Among 10 crystals of four elements, one with a refractive index of 1.950 within 0.030 is sought. The calculations use PBE in VASP, one candidate at a time. Earlier calculations already provide band gap for all candidates, summarised in this table.

| candidate | structure | band gap (eV) |
|---|---|---|
| Ca6SbPCl6 | P4/mmm | 1.8 |
| HfGe2SnO8 | C222 | 1.8 |
| K2TaSbO6 | Fm-3m | 2.2 |
| ScTiTaO6 | P4_2nm | 2.3 |
| CsLiCrO4 | F-43m | 2.8 |
| CdHSCl | P6_3mc | 2.5 |
| MgZnGeO4 | Imma | 1.8 |
| Y2AsPO8 | I-4m2 | 4.1 |
| ScAgPBr | R3m | 1.5 |
| Na2LiAlF6 | Fm-3m | 6.6 |

Guiding the choice is a rule from earlier results for crystals of four elements: as band gap rises, refractive index mostly falls. For the first candidate, HfGe2SnO8, the refractive index comes out at 2.057. Too high. Next is ScTiTaO6, whose band gap of 2.3 eV is larger, with a result of 2.475. Contrary to the rule of thumb, the value for ScTiTaO6 lies further off, so band gap does not settle everything. The search goes on from here. Since the result is above the target, Y2AsPO8 is chosen next for its larger band gap of 4.1 eV. Its result is 1.852. The value lies below the target. A candidate with a smaller band gap is needed. CsLiCrO4, at 2.8 eV, gives 1.639. The result for CsLiCrO4 moved away from the target, against the rule of thumb, so band gap is not all that counts. The search goes on. Since the result is too low, CdHSCl is chosen next for its smaller band gap of 2.5 eV, and it gives 1.935. After five runs, CdHSCl gives 1.935, which is close enough to 1.950.